**Screening films with (11-20) faces by ionisation energy**

This search covers 11 films with (11-20) faces. The target is an ionisation energy of 4.42 eV, within 0.07 eV. We run PBE in SIESTA 5.4.2 for one candidate at a time. Before these calculations, the structures were relaxed with a different method, PBEsol. The table below shows the band gap for each candidate. These values come from earlier calculations.

```
candidate          crystal structure             film  band gap (eV)
Si2GeSnC2(11-20)                P3m1            5.2 Å            0.0
AlGaO3(11-20)                    R-3            9.8 Å            2.3
Cd5TeSeS3(11-20)                 R3m            8.5 Å            1.7
AlAuO2(11-20)                   R-3m            4.3 Å            0.9
AlGaInAs3(11-20)                P3m1            8.2 Å            1.2
Ga3Sb2As(11-20)                 P3m1            8.5 Å            0.8
GaIn4Sb2P3(11-20)                R3m            8.5 Å            1.0
Pb5SeS4(11-20)                  R-3m            4.2 Å            1.7
AlInCdO4(11-20)                  R3m            5.0 Å            1.0
Si3Ge(11-20)                     R3m  3.9 Å, H-capped            2.2
Sc2O3(11-20)                     R-3            8.1 Å            3.7
```

Among films with (11-20) faces, the ionisation energy is mostly higher where the band gap is larger. This is known from earlier results. We choose candidates with it in mind. Candidate 1 is AlAuO2(11-20). We get an ionisation energy of 4.71 eV. The result is too high, so we go to a smaller band gap. The next candidate is Ga3Sb2As(11-20) (band gap 0.8 eV). We get 4.54 eV. The result is too high. Next comes a crystal with a smaller band gap. We take Si2GeSnC2(11-20) (0.0 eV) and get 4.40 eV. So this crystal is the one we wanted. We stop.